A search was made for the share of Ta replaced by Ti that brought the lattice parameter a of Ta3Si4Ge2 (C222) to 4.8542 Å, within 0.0020 Å, using calculations with SevenNet-l3i5 in SevenNet. The calculations were restricted to 0, 33.3, 66.7 and 100 %, and no other settings were available.

The first run, at 33.3 %, gave 4.8713 Å.

The result exceeded the target. With only one run, the direction of change was not yet known, so a further run was made at 66.7 %, which gave 4.8549 Å. This met the target of 4.8542 Å within the tolerance, and no further runs were made.